# Searching crystals of space group P4/nmm for a target basal-plane thermal expansion coefficient at 300 K

I ask which of 16 crystals of space group P4/nmm has a basal-plane thermal expansion coefficient at 300 K of 28.65 ×10⁻⁶/K, within 1.00 ×10⁻⁶/K, and calculate the basal-plane thermal expansion coefficient at 300 K one candidate at a time with PET-OMAD-S in UPET. Earlier calculations give the bulk modulus for each candidate, as summarised below.

| candidate | bulk modulus (GPa) |
|---|---|
| CuW | 214.8 |
| WMo | 278.3 |
| LiBeSb | 42.7 |
| NaInSi | 32.3 |
| KLiSe | 24.6 |
| NaZnP | 46.0 |
| HfGeSe | 113.4 |
| ZrSiS | 130.6 |
| BaICl | 26.5 |
| CsLiSe | 20.4 |
| SrClF | 52.8 |
| BaHI | 25.9 |
| NaLiSe | 31.4 |
| KLiS | 29.0 |
| NaMgAs | 32.3 |
| PbClF | 54.1 |

For crystals of space group P4/nmm, earlier results indicate that the basal-plane thermal expansion coefficient at 300 K is mostly smaller where the bulk modulus is higher. This guides my choice.

For the first candidate, LiBeSb, the calculation gives 20.70 ×10⁻⁶/K. Since the value is too low, the next candidate should have a lower bulk modulus. I take CsLiSe (20.4 GPa), which yields 32.26 ×10⁻⁶/K. A straight line through the last two results puts the target at a bulk modulus of about 27.4 GPa. Of the remaining candidates, BaICl (26.5 GPa) comes closest and gives 34.06 ×10⁻⁶/K. With BaICl, the value moved away from the target. Evidently the bulk modulus is not the only factor at play. Since the value is too high, the next candidate should have a higher bulk modulus. I take NaInSi (32.3 GPa), which yields 25.07 ×10⁻⁶/K. The value lies below the target, so I select KLiS, with a lower bulk modulus of 29.0 GPa. I find 28.98 ×10⁻⁶/K. I therefore take this crystal as the one I was looking for, since its result meets the target within the tolerance. In total I made five runs.